# Which of the crystals that contain silver comes closest to the wanted Fermi velocity

This page tracks a search through 11 crystals that contain silver for a Fermi velocity of 5.73 ×10⁵ m/s within 0.30 ×10⁵ m/s, with each candidate calculated separately in GPAW at the PBE level. Before these calculations, all structures were relaxed with PBEsol.

The mean atomic mass is already known for every candidate and is listed below.

| candidate | structure | mean atomic mass (u) |
|---|---|---|
| AgSbTe2 | R-3m | 121.21 |
| Ag3Au | Cu3Au type | 130.15 |
| LaMgAg2 | Heusler | 94.74 |
| BaGaAg2 | R-3m | 105.70 |
| InAgSn | Imm2 | 113.80 |
| CoCuAg2 | P4mm | 84.55 |
| In2AgN | P4/mmm | 87.88 |
| AgW | Cmme | 145.86 |
| TiAgPdSi | F-43m | 72.56 |
| AgInTe2 | R3m | 119.47 |
| Sc2CuAg | P4mm | 65.33 |

To pick candidates, we rely on what earlier results for crystals that contain silver show: those with a higher mean atomic mass mostly also have a higher Fermi velocity.

1. The search begins with LaMgAg2, at 4.15 ×10⁵ m/s.
2. Because the result is too low, we choose BaGaAg2 next, whose mean atomic mass of 105.70 u is higher. Its value is 5.63 ×10⁵ m/s.

With this result the search is complete, as this crystal is the one we set out to find.